Using PBE in FLEUR, we searched for the biaxial strain in its plane that brings the minimum direct gap of WSeS (single layer) to 1.75 eV, with a tolerance of 0.02 eV. Structural relaxation had already been carried out with PBEsol before these values were calculated. The set of settings we were able to run comprises -1.5, -0.75, 0, +0.75 and +1.5 % and nothing else.

The search opened with a run at 0 %, which gave 1.85 eV.

That was higher than wanted, but one run could not show which way to go, so we probed at -1.5 % as well and found 2.07 eV.

Following a straight line through the previous two results, we expected to meet the target at about +0.68 %. The closest available setting, +0.75 %, gave 1.74 eV.

That is close enough to the target of 1.75 eV, and no further runs were needed.